## Screening crystals that contain magnesium for a chosen value of the elastic constant C11

To find which of 10 crystals that contain magnesium reaches an elastic constant C11 of 205.5 GPa within 6.0 GPa, the candidates are calculated one by one with r2SCAN in the unnamed code. Listed in the following table is the mean nearest-neighbour distance of each candidate, as obtained in earlier calculations.

| candidate | mean nearest-neighbour distance (Å) |
|---|---|
| MgSn2Sb2 (R-3m) | 2.973 |
| Mg3TeSeS (P3m1) | 2.566 |
| MgZn3O4 (P3m1) | 1.970 |
| Mg2Ge (antifluorite) | 2.757 |
| Mg3InC (Pm-3m) | 2.418 |
| MgHgTe2 (R3m) | 2.813 |
| Mg2Cd3Te5 (I-4m2) | 2.815 |
| MgSiO3 (R3c) | 1.804 |
| MgGaInTe4 (I-4) | 2.692 |
| MgSn2Bi2 (R-3m) | 3.061 |

As earlier results for crystals that contain magnesium show, those with a larger mean nearest-neighbour distance tend to have a lower elastic constant C11, which serves as a guide in choosing candidates.

With MgGaInTe4 as the first candidate, the result is 40.1 GPa.

Since the value is too low, a crystal with a smaller mean nearest-neighbour distance is chosen next. This is MgZn3O4, with 1.970 Å, and it gives 209.1 GPa.

The tolerance is satisfied, which identifies this crystal as the one the search was looking for.